A minimum direct gap of 0.98 eV, within 0.08 eV, is sought among 10 crystals that contain arsenic. For this purpose, the candidates are calculated individually with FLEUR at the PBE level. Prior to these calculations, all structures had been relaxed with LDA.

The following table gives the known mean atomic mass of each candidate.

| candidate | structure | mean atomic mass (u) |
|---|---|---|
| Al2AsP | Pmn2_1 | 40 |
| SrAs2O6 | P-31m | 37 |
| Ga5InAs3P3 | P3m1 | 65 |
| MgBe2As2 | P-3m1 | 38 |
| Ga2AsP | P3m1 | 61 |
| NaLi2As | Heusler | 28 |
| GaAlAs2 | Pmc2_1 | 62 |
| Al2InAs3 | P3m1 | 66 |
| Al2InSb2As | I-4m2 | 81 |
| Al2SbAs | P3m1 | 63 |

The choice of the next candidate was guided by earlier results for crystals that contain arsenic, according to which the minimum direct gap mostly falls as the mean atomic mass rises. The search is started with Al2AsP, which gives 1.36 eV. This result is too high, so a crystal with a higher mean atomic mass is taken next: Ga2AsP, with a mean atomic mass of 61 u. It gives 0.99 eV. This crystal is thus the one sought, and no further candidates were calculated. In total, two runs were made.